At what pressure does the band gap of Rb2InAgF6 (Fm-3m) reach 2.41 eV, within 0.02 eV? Calculations with r2SCAN in the unnamed plane-wave code are used to answer this. The settings open to calculation are restricted to -2, -1, 0, 0.9, 2.1, 4.5, 9, 15, 22.5 and 30 GPa.

The first calculation, at 0 GPa, yields 2.35 eV. Since the result is too low and its trend with the setting is not yet known, a further run follows at 4.5 GPa, with 2.19 eV. From the last two runs, a linear estimate puts the target at about -1.69 GPa. At -2 GPa, the nearest setting to this, the result is 2.47 eV. The straight line through the two most recent results meets the target at about -0.61 GPa. The nearest possible setting is -1 GPa, and it gives 2.40 eV. That result lies within the tolerance, and the search is complete.